We screen 11 films that contain silicon for an electron affinity of 3.7 eV, within 0.1 eV, calculating one candidate after another with r2SCAN+rVV10 in VASP. The crystal structures were relaxed beforehand with r2SCAN.

Earlier calculations provide the band gaps below for the candidates.

```
candidate       crystal structure              film  band gap (eV)
SiGe(110)             zinc blende   7.9 Å, H-capped           1.45
SiO2(100)                I4_1/amd             3.5 Å           5.84
SiGe2(100)                   Imma   7.9 Å, H-capped           1.42
SiGe3(100)                   C2/m  19.5 Å, H-capped           0.91
SiGeSn(11-20)                P3m1   6.2 Å, H-capped           1.58
SiC(100)                     Pmma             9.0 Å           0.32
Si5Sn(010)                   Imm2  11.9 Å, H-capped           0.78
MgSiN2(11-20)                R-3m             8.5 Å           2.87
SiSn(11-20)              wurtzite   6.3 Å, H-capped           2.21
Si2GeSnC2(010)                 Cm             6.9 Å           0.35
SiGe2C(11-20)                P3m1             7.1 Å           0.27
```

The choice is guided by earlier results for films that contain silicon: where the band gap is larger, the electron affinity is mostly smaller.

The first candidate is SiGeSn(11-20), with an electron affinity of 3.2 eV. Too low, so we move to a smaller band gap: Si2GeSnC2(010), with 0.35 eV, gives 4.6 eV. Linear estimation from the last two results suggests a band gap near 1.14 eV. Among the remaining crystals, SiGe3(100) with 0.91 eV is closest and gives 3.6 eV. The result is within tolerance, and the search ends with this crystal after three runs.